The aim is to identify, among 9 antimony-doped crystals, a crystal with a substitution energy within 0.050 eV of -0.786 eV. The substitution energy is obtained with SevenNet-l3i5 in SevenNet for a single candidate at a time. For each of the candidates, the distance to the site's neighbours is already known from previous calculations and is shown below.

<table>
<tr><th>candidate</th><th>crystal structure</th><th>defect</th><th>mean distance to neighbours (Å)</th></tr>
<tr><td>NaAlTeS</td><td>Pmm2</td><td>Sb-doped, cell of 32 atoms</td><td>2.663</td></tr>
<tr><td>Si4Ge3Sn</td><td>P3m1</td><td>Sb-doped, cell of 32 atoms</td><td>2.613</td></tr>
<tr><td>SiGe3</td><td>R3m</td><td>Sb-doped, cell of 28 atoms</td><td>2.651</td></tr>
<tr><td>Si2Sn</td><td>Cm</td><td>Sb-doped, cell of 36 atoms</td><td>2.682</td></tr>
<tr><td>CaIn2Si2</td><td>Cmm2</td><td>Sb-doped, cell of 30 atoms</td><td>2.954</td></tr>
<tr><td>Ba2TaSnO6</td><td>P4/mmm</td><td>Sb-doped, cell of 40 atoms</td><td>2.247</td></tr>
<tr><td>Hg2SeS</td><td>P3m1</td><td>Sb-doped, cell of 32 atoms</td><td>2.773</td></tr>
<tr><td>MgZnO2</td><td>Pm</td><td>Sb-doped, cell of 24 atoms</td><td>2.251</td></tr>
<tr><td>GeC</td><td>R3m</td><td>Sb-doped, cell of 30 atoms</td><td>2.120</td></tr>
</table>

Within antimony-doped crystals, earlier calculations show that a lower substitution energy mostly accompanies a larger distance to the site's neighbours. Candidates are chosen with this in mind. Starting with Sb-doped Si4Ge3Sn, one obtains a substitution energy of 0.449 eV. A larger distance to the site's neighbours is called for, as the last value was too high. For Sb-doped Hg2SeS, with a distance to the site's neighbours of 2.773 Å, the calculation gives 0.601 eV. This runs counter to the guiding tendency: Sb-doped Hg2SeS is further from the target than before. The distance to the site's neighbours accounts for the result only in part, and the search continues. Since the value is too high, Sb-doped CaIn2Si2 is calculated next, its distance to the site's neighbours (2.954 Å) being larger. The result is -0.754 eV. The search thus ends with this crystal, whose value matches the target of -0.786 eV within the tolerance.